Among 11 crystals of space group Pm, we searched for one with a mean nearest-neighbour distance of 1.9486 Å to within 0.0300 Å. Each candidate was calculated in turn with PBE as implemented in VASP. For all candidates, the mean atomic mass is known in advance, as listed below.

| candidate | mean atomic mass (u) |
|---|---|
| YScAl4N6 | 27.15 |
| LuYAl2O6 | 41.38 |
| ZnCdTeSe | 96.09 |
| Ni2SiGe | 54.53 |
| AuB3As3 | 64.88 |
| Nb3Al3N8 | 33.69 |
| NbMn2MoO8 | 35.56 |
| Zn4TeSeS2 | 66.53 |
| In2SiGeO7 | 40.21 |
| Al2GaBN4 | 23.82 |
| MnCoSb2As2 | 84.54 |

The search is guided by a trend seen in earlier results for crystals of space group Pm. In these, a higher mean atomic mass is mostly accompanied by a larger mean nearest-neighbour distance.

We started with Ni2SiGe, which gave 2.3667 Å.

The last result exceeded the target. We therefore moved to a lower mean atomic mass and calculated Al2GaBN4 (23.82 u), obtaining 1.7475 Å.

A linear estimate from the last two results places the target near a mean atomic mass of 33.79 u. The closest remaining candidate is Nb3Al3N8 (33.69 u), which gave 1.9075 Å.

A straight line through the last two results puts the target at a mean atomic mass of about 36.23 u. Of the remaining candidates, NbMn2MoO8 comes nearest, at 35.56 u, and it gave 1.9284 Å.

It is therefore the crystal that was looked for. The search required four runs.